## Data for crystals that contain zinc: locating a given volume per atom

Which of 12 crystals that contain zinc has a volume per atom of 30.82 Å³, within 0.80 Å³? To answer this, the volume per atom is calculated for one candidate at a time with PBEsol in VASP. Known values of mean atomic mass for the candidates are as follows.

| candidate | structure | mean atomic mass (u) |
|---|---|---|
| ZnSnI6 | Fm-3m | 118.2 |
| ZnS | P6_3/mmc | 48.7 |
| ZnCu | Cmmm | 64.5 |
| ZnSe | P4/nmm | 72.2 |
| ZnCd2Te3 | P6/mmm | 112.2 |
| MgZn3 | P-6m2 | 55.1 |
| KZnF3 | cubic perovskite | 32.3 |
| MgZn2O3 | P-3m1 | 33.8 |
| Mg3Zn5O8 | Cm | 33.0 |
| ZnSb | Pbca | 93.6 |
| Zn2O | Pn-3m | 48.9 |
| ZnCo2 | CdI2 type | 61.1 |

In earlier results for crystals that contain zinc, a larger volume per atom was mostly found where the mean atomic mass was higher. This relation, limited to crystals that contain zinc, is used to select candidates.

The first calculation, for ZnSe, yields 22.39 Å³.

The result is below the target, which points to a crystal with a higher mean atomic mass. ZnSb, whose mean atomic mass is 93.6 u, gives 23.82 Å³.

Too low, so the search moves to a higher mean atomic mass. ZnCd2Te3, at 112.2 u, yields 31.24 Å³.

The search therefore ends here, after three runs, with this crystal as the answer.